Screening of crystals that contain copper for longitudinal speed of sound

Which of 12 crystals that contain copper has a longitudinal speed of sound of 3.512 km/s, within 0.100 km/s? The longitudinal speed of sound is calculated for one candidate at a time with PBEsol in GPAW.

The table lists the known mean atomic mass of every candidate.

\begin{tabular}{lrr}
\hline
candidate & structure & mean atomic mass (u) \\
\hline
InCuPb2 & P4/mmm & 148.19 \\
Cu4SiGeTe6 & Cm & 93.37 \\
AlGaCu & half-Heusler & 53.42 \\
Ni3Cu & Cu3Au type & 59.91 \\
AlNiCu & Pmmm & 49.74 \\
GaCuSe2 & I-42d & 72.80 \\
Li3Cu & Cu3Au type & 21.09 \\
MgCuSn & half-Heusler & 68.85 \\
NaLiCu2Se2 & P4mm & 52.49 \\
Al3Cu & Cu3Au type & 36.12 \\
CuI & zinc blende & 95.22 \\
InCuPt2 & P4/mmm & 142.13 \\
\hline
\end{tabular}

For crystals that contain copper, earlier results indicate that the longitudinal speed of sound mostly falls as the mean atomic mass rises: a higher mean atomic mass usually means a lower longitudinal speed of sound. This informs the selection.

For InCuPb2, the first candidate, the longitudinal speed of sound comes out as 2.607 km/s. To raise the result, Cu4SiGeTe6, with a lower mean atomic mass of 93.37 u, is calculated next: 3.915 km/s. The last two results, joined by a straight line, point to a mean atomic mass near 110.26 u. Among those left, CuI at 95.22 u is closest, and it gives 3.422 km/s. This crystal meets the criterion, and the search concludes after three runs.